## Target volume per atom for AlCu (P-1): search over the strain along [001] under uniaxial stress

The question is at which strain along [001] under uniaxial stress the volume per atom of AlCu (P-1) reaches 14.03 Å³, within 0.01 Å³. It is answered by CHGNet 0.3.0 calculations in the chgnet package. The runs are restricted to -2, -1, 0, +1 and +2 %.

The search is started at 0 %, where 14.00 Å³ results. Because stretching a crystal usually gives it more volume, a value that is too low indicates on which side the next setting should lie. The setting +2 % was taken and yielded 14.07 Å³. Linear estimation from the last two runs points to about +0.9 %, so +1 % is used as the nearest setting. This yields 14.03 Å³. The result lies close enough to the target, and no further runs are needed. In total, three runs were made.